Finding a given ionisation energy among sheets that contain oxygen

Which of 9 sheets that contain oxygen comes to an ionisation energy of 4.71 eV, give or take 0.10 eV? To find out, PBEsol calculations in Quantum ESPRESSO are run for one candidate at a time.

The table below lists the mean nearest-neighbour distance for each candidate, taken from earlier calculations.

| candidate | form | mean nearest-neighbour distance (Å) |
|---|---|---|
| Tl2O | parallel, Tl over Tl | 2.52 |
| Cs2O | single layer | 2.81 |
| MgTiO3 | single layer | 1.90 |
| GeO | single layer | 2.07 |
| ZnWO4 | single layer | 1.85 |
| SnO2 | single layer | 2.10 |
| LaClO | single layer | 2.61 |
| ZrMo2O8 | single layer | 1.78 |
| Bi2S2O | single layer | 2.39 |

Earlier results for sheets that contain oxygen show that those with a larger mean nearest-neighbour distance mostly have a lower ionisation energy, and this guides the choice of candidates. Starting with SnO2, the calculation gives 8.40 eV. The value is too high, which points to a larger mean nearest-neighbour distance. The next choice, Cs2O at 2.81 Å, yields 1.95 eV. The last two results, taken on a straight line, point to a mean nearest-neighbour distance of about 2.51 Å, so Tl2O is chosen, whose mean nearest-neighbour distance of 2.52 Å is closest among those left. It gives 4.65 eV. This meets the target of 4.71 eV within the tolerance, so this crystal is the match, after three runs.